The aim here is to find the biaxial strain in the (0001) plane at which HfNb2CN2 (P3m1) has a volume per atom of 11.70 Å³, to within 0.02 Å³, using SevenNet-0 in SevenNet 0.13.0. The choice is restricted to the settings -1.5, 0, +1.5 and +3 %, since runs are possible at these values only.

The first run, at 0 %, gives 11.44 Å³.

So far the value is too low. Since stretching a crystal usually gives it more volume, the next run moves to the side that this points to, with +3 %, and gives 11.71 Å³.

Since this lies within the tolerance, no further runs are needed.

If we interpolate between the runs, the point where the result equals 11.70 Å³ lies near +2.89 %.